The task: find, among 9 crystals of two elements, a crystal whose density is 5.657 g/cm³ within 0.100 g/cm³. We run r2SCAN+D4 in VASP, one candidate at a time.

Here is the mean atomic mass of every candidate, which we know beforehand.

```
candidate,structure,mean atomic mass (u)
SrMg,CsCl type,56
HgTe,zinc blende,164
MgTe,wurtzite,76
Cu2O,Pn-3m,48
CdS,wurtzite,72
InSe,zinc blende,97
BeSe,zinc blende,44
NaCl,rock salt,29
InSb,wurtzite,118
```

In earlier results for crystals of two elements, the density was mostly higher where the mean atomic mass was higher. This tells us which candidate to try next.

Starting with SrMg, we get 2.537 g/cm³. Too low. We move to a higher mean atomic mass and take InSb, with 118 u, which gives 5.639 g/cm³. This is the crystal we were after, found after two runs.